The question to be answered is which of 10 crystals that contain oxygen has a minimum direct gap of 2.80 eV, within 0.10 eV. The minimum direct gap is calculated for one candidate at a time with WC in Quantum ESPRESSO. The calculations were performed on structures previously relaxed with HSE06. Values of mean atomic mass, already available for all candidates, are listed here.

```
candidate  structure  mean atomic mass (u)
Ba2TaAsO6      Fm-3m                    63
Ba2LaTaO6        R-3                    69
SiGeO4           I-4                    27
SrSnO3          Imma                    51
Ba2TaBiO6        R-3                    76
LaInAu2O4       C2/m                    89
TiZn2PbO6         R3                    48
TiZn2GeO6         R3                    35
La2ScInO6     P2_1/c                    53
SiO2          C222_1                    20
```

The selection is guided by earlier results for crystals that contain oxygen, in which a higher mean atomic mass mostly accompanies a smaller minimum direct gap. Ba2LaTaO6 is calculated first. The result is 3.77 eV. As the result is too high, LaInAu2O4 is taken next, its mean atomic mass of 89 u being higher. The calculation gives 1.30 eV. Drawing a straight line through the two most recent results places the target near a mean atomic mass of 77 u. The candidate closest to this is Ba2TaBiO6 (76 u), which yields 2.54 eV. On the basis of the results obtained and the rule used to guide the search, the required crystal is expected to have a mean atomic mass between 69 u and 76 u. None of the candidates not yet calculated falls within this interval. The closest value found is that of Ba2TaBiO6, 2.54 eV, and the search is therefore ended after three runs.